# Search over share of Ga replaced by B for a target lattice parameter c in GaAlAs2 (P3m1)

Below, the share of Ga replaced by B is varied for GaAlAs2 (P3m1) until its lattice parameter c lies within 0.02 Å of 6.40 Å. The calculations were done in SevenNet with SevenNet-0. Calculations are available only at the following settings: 0, 33.3, 66.7 and 100 %.

A first calculation at 0 % yields 6.67 Å. The first run was made at an extreme setting, and the result was above the target. Only one side of the range is left to try. With 66.7 % the value is 6.39 Å. This meets the target within the tolerance. In total the search took two runs.